Adjusting the pressure to reach a target density in Si5Ge2C5 (Cm)

At which pressure does the density of Si5Ge2C5 (Cm) reach 3.687 g/cm³? We allow a tolerance of 0.008 g/cm³ and find the answer with PBE calculations in the unnamed code. The settings available to us are limited to 0, 1.5, 3 and 4.5 GPa, so the search has to stay within these values.

The search starts at 0 GPa, where the result is 3.668 g/cm³.

At this point the result is too low. Here a basic fact helps us: pressure raises the density. Following it, we choose 1.5 GPa for the next run and obtain 3.710 g/cm³. The search ends without a matching setting. The target of 3.687 g/cm³ lies between the results for 0 GPa and 1.5 GPa, which are neighbouring settings, but neither result is within the tolerance. The closer of the two is 0 GPa, with 3.668 g/cm³. A straight line between the two results would reach the target at about 0.7 GPa.